At which pressure does the Fermi velocity of Li (bcc) equal 8.34 ×10⁵ m/s, within 0.01 ×10⁵ m/s? PBE calculations in GPAW are used to answer this. Runs are available at 0, 1, 2 and 4 GPa and at no intermediate or further settings.

The first calculation is done at 0 GPa and gives 8.38 ×10⁵ m/s. The first run used a setting at one end of the available range, and the result was too high. Only settings on one side are therefore left, and 2 GPa was run next. It gave 8.29 ×10⁵ m/s. Drawing a straight line through the last two points puts the target near 0.9 GPa. The run at 1 GPa, the nearest available setting, gives 8.34 ×10⁵ m/s. This is within the tolerance, so the search ends after three runs.